Among 9 crystals with the wurtzite structure, a crystal is sought whose elastic constant C12 equals 55 GPa, within 1 GPa. Each candidate is calculated in turn with PBEsol in GPAW.

The following table lists the volume per atom of each candidate, known from earlier calculations.

| candidate | volume per atom (Å³) |
|---|---|
| CdS | 24.62 |
| AlSb | 29.09 |
| CuCl | 18.72 |
| GeSn | 28.44 |
| SiSn | 26.86 |
| InAs | 28.07 |
| GaSb | 28.50 |
| InSb | 34.25 |
| SiGe | 21.42 |

Previous results show a trend within crystals with the wurtzite structure: a larger volume per atom mostly goes with a lower elastic constant C12. The search uses this to choose.

First in line is CdS. Its calculated elastic constant C12 is 53 GPa. A smaller volume per atom is needed after this low result, and SiGe, at 21.42 Å³, is calculated next, giving 47 GPa. Against expectation from the volume per atom, the value for SiGe lies further from the target. Other factors evidently play a part, and the search continues. A smaller volume per atom is needed after this low result, and CuCl, at 18.72 Å³, is calculated next, giving 54 GPa. This crystal is therefore the one sought, and the search ends.